Question: which of the 8 crystals of space group P-4m2 reaches an effective hole mass of 0.27 mₑ, within 0.05 mₑ? It is answered by calculating one candidate at a time with GLLB-SC in GPAW. The crystal structures were relaxed beforehand with another method, r2SCAN. From earlier calculations, the candidates have the minimum direct gaps shown in the table.

```
candidate   minimum direct gap (eV)
YGaN2                         2.748
CdPbSe2                       2.022
YTaO4                         5.035
Ba2CdSe2F2                    3.530
AlGaIn2P4                     2.318
Cd2TeSe                       1.141
YGaP2                         1.334
B2PN                          0.796
```

Among crystals of space group P-4m2, a larger minimum direct gap has mostly gone with a larger effective hole mass in earlier results, so the search uses this as a guide.

For CdPbSe2, the first candidate, the calculation gives 0.73 mₑ.

That is too high, so a crystal with a smaller minimum direct gap comes next: B2PN, with a minimum direct gap of 0.796 eV. It gives 0.29 mₑ.

The search therefore ends here, after two runs, with the crystal that reaches 0.27 mₑ.